### The pressure that gives Zr2TiO6 (Immm) a chosen lattice parameter b

This search looks for the pressure that brings the lattice parameter b of Zr2TiO6 (Immm) to 4.9984 Å. A deviation of up to 0.0020 Å is accepted. All runs use PBE in GPAW 26.7.0. Only the settings 0, 1.5, 3 and 6 GPa were available for the runs.

The starting point is 0 GPa. It gives 5.0191 Å. The value obtained so far is too high. Since pressure usually shortens the lattice parameters, the search moves to 3 GPa. This run gives 4.9990 Å. This is close enough to the target value of 4.9984 Å. The search therefore ends.